The task is to find which of 10 arsenic-doped crystals has a change in volume per atom of -1.296 %, within 0.070 %. The change in volume per atom is calculated with PBEsol in CP2K, one candidate at a time. The following table gives, for each candidate, the distance to the site's neighbours obtained in earlier calculations.

| candidate | crystal structure | defect | mean distance to neighbours (Å) |
|---|---|---|---|
| Si7Ge | P-42m | As-doped, −2.25% biaxial strain in the (001) plane, cell of 32 atoms | 2.41 |
| InSb | zinc blende | As-doped, cell of 32 atoms | 2.70 |
| VAg3Te4 | P-43m | As-doped, cell of 32 atoms | 2.49 |
| Si2Ge3Sn | P3m1 | As-doped, cell of 24 atoms | 2.51 |
| PbS2 | I4/mcm | As-doped, cell of 24 atoms | 2.27 |
| CdAg2SnSe2S2 | Fmm2 | As-doped, cell of 32 atoms | 2.58 |
| Bi | R-3m | As-doped, cell of 32 atoms | 3.17 |
| Ba3ZnN2O | P4/mmm | As-doped, cell of 28 atoms | 2.20 |
| SrLi2HfGe2 | P-62m | As-doped, cell of 36 atoms | 2.62 |
| Ge | Ia-3 | As-doped, cell of 32 atoms | 2.56 |

In earlier results for arsenic-doped crystals, the crystals whose distance to the site's neighbours is larger mostly have a change in volume per atom that is smaller. This trend guides the choice. First we calculate As-doped Si7Ge, which gives 0.105 %. Too high. Following the rule of thumb, we choose As-doped SrLi2HfGe2, whose distance to the site's neighbours of 2.62 Å is larger, and find 0.076 %. The result lies above the target. We therefore turn to a crystal with a larger distance to the site's neighbours, namely As-doped InSb (2.70 Å), and obtain -1.282 %. Its result lies within the tolerance of the target, so this is the crystal sought, found after three runs.